Among 12 crystals of space group P2, a crystal with an effective electron mass of 0.97 mₑ is sought, within a tolerance of 0.08 mₑ. Each candidate is calculated in turn, with r2SCAN in VASP.

For each candidate, the minimum direct gap is available from earlier work and is summarised here.

| candidate | minimum direct gap (eV) |
|---|---|
| LuYTa2O8 | 4.9 |
| Ge3SnO8 | 2.4 |
| TiSiGeO6 | 4.8 |
| SiGeSn2O8 | 2.9 |
| HfSiGeO6 | 5.2 |
| TaAl2BiO8 | 2.1 |
| HfSiSn2O8 | 3.3 |
| LaScTa2O8 | 4.6 |
| Zr2HfTiO8 | 3.4 |
| ZrHf2TiO8 | 3.5 |
| ZrSiGeO6 | 5.3 |
| ZrHf2GeO8 | 4.4 |

For crystals of space group P2, previous results indicate that the effective electron mass is mostly larger when the minimum direct gap is larger. This is used to order the candidates.

Starting with ZrHf2GeO8, the result was 1.20 mₑ.

Too high. Following the rule of thumb, ZrHf2TiO8 was chosen next for its smaller minimum direct gap of 3.5 eV, and it gave 0.99 mₑ.

This identifies the crystal in question, and no further candidates were examined.